To determine the biaxial strain in the (110) plane that gives Si5GeN8 (I-4) a mean nearest-neighbour distance of 1.7649 Å (within 0.0008 Å), I performed calculations with PBE in VASP. Calculations are available only at the following settings: 0, +1, +2 and +3 %.

The first run, at 0 %, gives 1.7581 Å. It is known that stretching a crystal usually moves its atoms apart. With the current value too low, this points me towards +2 %, where the result is 1.7696 Å. From the last two runs, a linear estimate puts the target at roughly +1.2 %. At +1 %, the nearest available setting, the result is 1.7644 Å. This meets the target of 1.7649 Å within the tolerance, which concludes the search.